# Finding the biaxial strain in the (0001) plane that gives MgSiAsP (R3m) a set density

PBE+D3(BJ) calculations in CP2K 2026.2 are used to find the biaxial strain in the (0001) plane at which MgSiAsP (R3m) has a density of 2.84 g/cm³, to within 0.01 g/cm³. The available settings are -3, 0, +1.5 and +3 %, and no runs can be made at other values.

At 0 % the calculation gives 2.96 g/cm³. Current value: too high. It is known that stretching a crystal usually lowers its density. This points to +3 % as the next setting, and it gives 2.84 g/cm³. This is within the tolerance, so the search ends.